The question addressed by these PBEsol calculations in GPAW 26.7.0 is at which strain along [001] under uniaxial stress the band gap of SiGe3O8 (C2/m) equals 2.24 eV, within a tolerance of 0.01 eV. Only the settings -2.4, -1.6, -0.8 and 0 % were available for the runs.

At 0 %, the first calculation gives a value of 2.11 eV.

The opening run sat at one end of the available settings, and the value it produced was too low. The remaining candidates all lie on one side, so -0.8 % comes next. Its result is 2.14 eV.

The last step went in the right direction but not far enough, so the next run is at -2.4 %, further on. It gives 2.23 eV.

This meets the target of 2.24 eV within the tolerance, so the search stops after three runs.